We sought, among 8 crystals with the Heusler structure, a crystal with a density of states near the Fermi level of 0.454 states/eV per atom to within 0.008 states/eV per atom. Candidates were calculated one after another with TPSS using VASP 6.6.1. Structural relaxation had been carried out beforehand using r2SCAN. The candidates and their previously known mean atomic mass are as follows.

```
candidate,mean atomic mass (u)
CuPd2Sn,99
InCuPd2,98
Cu2AgSn,88
CuPd2Ge,87
CoCu2Sn,76
AlCuPd2,76
Cu2AuSn,111
Cu2PdSn,88
```

For crystals with the Heusler structure, earlier results indicate that the density of states near the Fermi level is mostly lower where the mean atomic mass is higher. The search made use of this relation.

The first candidate, Cu2PdSn, gives a density of states near the Fermi level of 0.332 states/eV per atom.

The value lies below the target. The next candidate, CoCu2Sn, has a lower mean atomic mass of 76 u and gives 0.655 states/eV per atom.

Linear estimation from the two most recent results points to a mean atomic mass of about 83 u. Among the remaining crystals, CuPd2Ge, with 87 u, is closest and gave 0.457 states/eV per atom.

This crystal thus satisfies the target of 0.454 states/eV per atom within the tolerance and is the one sought.